At which pressure does the lattice parameter a of GeSn (wurtzite) reach 4.286 Å, within 0.002 Å? Calculations with PBEsol in the unnamed plane-wave code answer this. Values are available at 0, 0.5, 1 and 1.5 GPa. Other settings have no entries.

The search begins at 0 GPa, with a result of 4.311 Å. Because pressure usually shortens the lattice parameters, a value that is too high calls for a move to 0.5 GPa. The run with 0.5 GPa gives 4.298 Å. A linear estimate places the target at about 0.96 GPa. So the next run is at 1 GPa, which gives 4.285 Å. This matches the target of 4.286 Å within the tolerance. The search stops after three runs.